# A target elastic constant C11 among crystals that contain nitrogen

The aim is to find which of 13 crystals that contain nitrogen has an elastic constant C11 of 100.7 GPa, within 20.0 GPa. The elastic constant C11 is calculated for one candidate at a time with PBEsol in VASP.

The table below lists the formation energy of every candidate, taken from earlier calculations.

```
candidate  structure  formation energy (eV/atom)
GaIn3N4        P-4m2                       -0.14
GaIn2N3        I-4m2                       -0.18
MgTiIn2N4      P-6m2                       -0.50
YSc2InN4       I-4m2                       -1.42
ScInN2        P4/mmm                       -0.91
Y2ScGaN4       P-42m                       -1.25
AlB2N3          P3m1                       -1.09
GaInN2         I-42d                       -0.30
Hf2WCN2         P3m1                       -1.00
YHfN2           R-3m                       -2.00
Al2InPN2        P3m1                       -0.48
LiCSN         P6_3mc                       -0.35
In3SbPN         P3m1                        0.14
```

For crystals that contain nitrogen, earlier results show that a higher formation energy mostly goes with a lower elastic constant C11, and the choice of candidates followed this trend. We start with GaIn3N4, which gives an elastic constant C11 of 246.9 GPa. The result is above the target, so we choose a crystal with a higher formation energy, namely In3SbPN (0.14 eV/atom). It gives 91.9 GPa. This crystal is therefore the one the search was looking for.